Out of 10 crystals of the Cu3Au type, we want the one with a Debye temperature of 244 K, within 10 K. Candidates are calculated in turn with PET-OMat-S, using UPET 0.3.1. The table shows the mean nearest-neighbour distance of every candidate, taken from earlier calculations.

```
candidate  mean nearest-neighbour distance (Å)
Mg3In                                    3.172
ZrAl3                                    2.905
FeRu3                                    2.643
NbCo3                                    2.577
LaGa3                                    3.167
LaIn3                                    3.391
LaTl3                                    3.469
NiPt3                                    2.738
ScGa3                                    2.916
Cd3Mo                                    2.998
```

In earlier results for crystals of the Cu3Au type, the Debye temperature was mostly lower where the mean nearest-neighbour distance was larger. This tells us which candidate to try next.

The first candidate is Cd3Mo, and its Debye temperature comes out as 301 K. Too high. We move to a larger mean nearest-neighbour distance and take LaGa3, with 3.167 Å, which gives 248 K. So this crystal is the one we were looking for.